For 9 crystals of space group P6_3/mmc, the aim is to find one with a band gap of 1.203 eV (tolerance 0.100 eV). The band gap was obtained one candidate at a time, using GLLB-SC in GPAW 26.7.0. Prior to these calculations, the geometries were relaxed using another method, rev-vdW-DF2.

Values of mean atomic mass are known in advance for all candidates and are shown below.

| candidate | mean atomic mass (u) |
|---|---|
| BN | 12.41 |
| AlN | 20.49 |
| WSe2 | 113.93 |
| WO2 | 71.95 |
| WS2 | 82.65 |
| MoS2 | 53.36 |
| GeC | 42.32 |
| SiC | 20.05 |
| WTe2 | 146.35 |

Among crystals of space group P6_3/mmc, band gap mostly falls as mean atomic mass rises according to earlier results. This trend was used to pick the next candidate.

The first candidate is MoS2, for which a band gap of 1.402 eV is obtained. This is too high, so a crystal with a higher mean atomic mass is taken next: WS2, with a mean atomic mass of 82.65 u. It gives 1.531 eV. Against expectation from mean atomic mass, the result for WS2 is further off. Thus mean atomic mass is not all that counts, and the search proceeds. To bring the result down, WSe2 was tried, having a higher mean atomic mass of 113.93 u. It gives 1.516 eV. As the result is above the target, WTe2 was chosen next for its higher mean atomic mass (146.35 u). This gives 1.150 eV. With the target of 1.203 eV matched within tolerance, the search ends at this crystal after four runs.